The target is a minimum direct gap of 2.845 eV, within 0.100 eV, among 12 crystals of space group R-3. The minimum direct gap is obtained for one candidate at a time from LDA calculations in CP2K 2026.2. The mean atomic mass of each candidate is already known and is listed below.

| candidate | mean atomic mass (u) |
|---|---|
| Sc2SnPbO6 | 51.2 |
| MgSnB2O6 | 26.1 |
| La2ZnNiO6 | 49.8 |
| NaBiO3 | 56.0 |
| ZnGeO3 | 37.2 |
| La2TiZnO6 | 48.7 |
| ZnCdC2O6 | 29.8 |
| Na2MgC2O6 | 17.3 |
| CaGeO3 | 32.1 |
| MgGeO3 | 29.0 |
| La2SnPbO6 | 70.0 |
| YScB2O6 | 25.1 |

Within crystals of space group R-3, earlier results show a smaller minimum direct gap mostly accompanying a higher mean atomic mass, which guides the selection.

Starting with La2ZnNiO6, the calculation gives a minimum direct gap of 0.981 eV. This is too low, so a crystal with a lower mean atomic mass is taken next: MgSnB2O6, whose mean atomic mass is 26.1 u. It gives 4.091 eV. A straight line through the last two results puts the target at a mean atomic mass of about 35.6 u. Of the remaining candidates, ZnGeO3 comes nearest (37.2 u), and it gives 2.796 eV. ZnGeO3 meets the target with 2.796 eV, after three runs.